Adjustment of the thickness of a film with (11-20) faces to reach a chosen mean nearest-neighbour distance for NbMoN2 (P-6m2)

At what thickness of a film with (11-20) faces does the mean nearest-neighbour distance of NbMoN2 (P-6m2) reach 2.102 Å, to within 0.004 Å? This is answered with a series of PET-MAD-S 1.6 calculations in UPET. Calculations can be carried out only at 4.4, 5.9, 7.3 and 8.8 Å, so any answer is restricted to these settings.

A first calculation at 5.9 Å returns 2.071 Å. Too low. A single run cannot indicate the direction of change, so we try 4.4 Å next, which gives 2.017 Å.

The change was in the wrong direction, so we turn back and run at 7.3 Å, which yields 2.091 Å. The step was not large enough. Going on to 8.8 Å gives 2.102 Å. As this falls within the tolerance, the search is complete after four runs.